## Lattice parameter c of SiGe2Sn (R3m) versus share of Ge replaced by C: search for a target value

For SiGe2Sn (R3m), the share of Ge replaced by C giving a lattice parameter c of 20.2291 Å (within 0.2000 Å) is determined by PET-OMAD-S calculations in UPET 0.3.1. Calculations are available only at 0, 25, 50 and 100 %.

We start at 100 % and obtain 16.4167 Å. With the value of the first run too low at the extreme setting, the search can proceed in one direction only. It continues with 25 %, giving 19.5048 Å. Fitting a straight line to the last two runs puts the target near 7 %. At 0 %, the nearest available setting, the result is 20.2921 Å. With the target of 20.2291 Å met within tolerance, no further run is needed. The search took three runs.